Here we search for the biaxial strain in the (100) plane that gives NiPdSiGe (Pmn2_1) an in-plane stress of 0.762 GPa, within 0.090 GPa. Each run is a calculation with PBE in the unnamed code. One practical point before we go on: calculations can be done only at -1, -0.5, +0.5 and +1 %.

For a start, we try −1 %, which gives −0.766 GPa. The current result is too low. We can use what we know, namely that more stretching needs more tensile stress, to pick −0.5 % as the next setting. It gives −0.513 GPa. Good direction, but not enough. We try +1 %, further on, which gives 0.911 GPa. The target lies between the results at −0.5 % and +1 %, so the next run is at +0.5 %, which lies between them. It gives 0.486 GPa. Neither +0.5 % nor +1 % gets within the tolerance, even though the target of 0.762 GPa lies between their results and no setting lies between them. We take +1 % as the closest, with 0.911 GPa. For a rough idea, a straight line between the two results meets the target at about +0.82 %.